Here we search for one setting. What biaxial strain in the (100) plane brings the in-plane stress of NiPdPt2Si4 (Pm) to −6.982 GPa? We accept any result within 0.600 GPa. The runs use MACE with MACE-MPA-0. We can only run the calculation at a fixed set of settings. These are -2.4, -1.2, +1.2 and +2.4 %.

We begin with a run at +2.4 %. It returns 5.742 GPa. So far the value is too high. Since more stretching needs more tensile stress, the search moves to +1.2 %. That run gives 3.058 GPa. Fit a straight line to the last two points. The target falls at roughly −3.3 %. So we run at −2.4 %, the nearest setting. We get −6.921 GPa. The result lies within the tolerance. The search is over after three runs.